This workflow searches for the biaxial strain in the (001) plane that brings the mean nearest-neighbour distance of Al3GaSb2As2 (Fmm2) to 2.558 Å (tolerance 0.001 Å). Each run is a PBE calculation in GPAW 26.7.0. Only the settings -0.8, 0, +0.8 and +1.6 % are available for runs in this workflow.

At +1.6 %, the initial run yields 2.573 Å. Because stretching a crystal usually moves its atoms apart and the current value is too high, the workflow selects 0 % as the next setting. It returns 2.558 Å. This meets the target of 2.558 Å within the tolerance, which concludes the search.